Here we have 12 crystals of space group I4/mmm, and we want the one whose maximum zone-centre phonon frequency without LO shift is 658 cm⁻¹, give or take 20 cm⁻¹. The maximum zone-centre phonon frequency without LO shift of each candidate gets calculated with PET-MAD-S 1.6 in UPET, one after the other.

From earlier calculations we already know the bulk modulus of each candidate:

| candidate | bulk modulus (GPa) |
|---|---|
| Sc2GaN3 | 199 |
| ScCu2 | 100 |
| Pb3Te2S | 41 |
| Nb2VCN2 | 254 |
| Pb4P | 30 |
| TaNb7 | 108 |
| BaRh2Sb2 | 54 |
| TiTa2W2C5 | 293 |
| Lu2InN3 | 170 |
| Ta3Nb2 | 122 |
| Nb2Ru | 178 |
| Li2GeN2 | 45 |

Here is what guides the choice: among crystals of space group I4/mmm, a higher bulk modulus mostly goes with a higher maximum zone-centre phonon frequency without LO shift, going by earlier results.

Starting with Pb4P, we get a maximum zone-centre phonon frequency without LO shift of 125 cm⁻¹.

Below the target. Next is Nb2Ru, whose bulk modulus is higher at 178 GPa, giving 252 cm⁻¹.

This undershoots. The search turns to TiTa2W2C5, whose bulk modulus is higher at 293 GPa. The result is 677 cm⁻¹.

Here we have it: this crystal is the one we wanted.